We search 8 crystals that contain carbon for a transverse speed of sound of 4.6 km/s, allowing 0.2 km/s. One candidate at a time is calculated with SevenNet-0+D3(BJ) in SevenNet 0.13.0.

From earlier calculations, the candidates have the following mean nearest-neighbour distances:

| candidate | mean nearest-neighbour distance (Å) |
|---|---|
| Si6SnC7 (R3m) | 1.8997 |
| CsCdCO3F (P-6m2) | 1.8525 |
| CdSe3C (R-3c) | 2.0453 |
| SiCO4 (F-43m) | 1.4136 |
| HfSi6C7 (R3m) | 1.8921 |
| SiCO4 (C222_1) | 1.4333 |
| Si6GeC7 (R3m) | 1.8889 |
| CdCS3 (R-3c) | 1.9061 |

Guide for the search: in earlier results for crystals that contain carbon, a larger mean nearest-neighbour distance mostly came with a lower transverse speed of sound.

Starting with HfSi6C7, the transverse speed of sound comes out as 4.1 km/s. The result is too low. With a smaller mean nearest-neighbour distance of 1.8525 Å, CsCdCO3F is next and gives 1.8 km/s. The step to CsCdCO3F went the wrong way, contrary to the rule of thumb. The mean nearest-neighbour distance is only part of the picture. Since the value is too low, we try SiCO4 (C222_1), which has a smaller mean nearest-neighbour distance (1.4333 Å). Result: 4.5 km/s. This is the crystal sought. It was found after three runs.